On the choice of biaxial strain in the (001) plane for a given volume per atom of Ni4Pd3SiGe4 (I4mm)

The aim is to find the biaxial strain in the (001) plane at which the volume per atom of Ni4Pd3SiGe4 (I4mm) reaches 14.039 Å³, within 0.020 Å³. This is determined by a series of r2SCAN calculations in VASP. Calculations are available only at the following settings: -1, 0, +1 and +2 %.

Starting at 0 %, one obtains 13.736 Å³. So far the value is too low. It is known that stretching a crystal usually gives it more volume. The search therefore moves to +2 %, and the result is 14.050 Å³. This agrees with the target of 14.039 Å³ within the tolerance, and the search ends after two runs. An interpolation between runs places the exact value of 14.039 Å³ at approximately +1.93 %.